Target: a shear modulus of 66.58 GPa, tolerance 2.00 GPa, among 8 crystals of 5 elements. The calculations use MACE-MPA-0+D3(BJ) in MACE 0.3.16 and treat one candidate at a time.

Earlier calculations supply the formation energies listed here for all candidates.

```
candidate      structure  formation energy (eV/atom)
BaSr2Ti4PbO12     P4/mmm                      -3.154
HfSiGe2N4O2           P1                      -1.280
ScAlGaInO6            Cm                      -2.598
Al3In3Sb3As2P         Cm                      -0.156
CaLiSnHO4           P2_1                      -2.147
Zr3Hf3S2N6O           Cm                      -1.881
AlGaIn2Sb3As        Pmm2                      -0.106
AlGaIn2Sb3As          Pm                      -0.098
```

In crystals of 5 elements, a higher formation energy usually comes with a lower shear modulus, according to earlier results. The search relies on this.

The first candidate is Al3In3Sb3As2P, with a shear modulus of 22.75 GPa.

The result falls short of the target. We move to a lower formation energy and pick Zr3Hf3S2N6O (-1.881 eV/atom), which gives 67.18 GPa.

The value falls within the tolerance, which makes this the crystal the search looks for.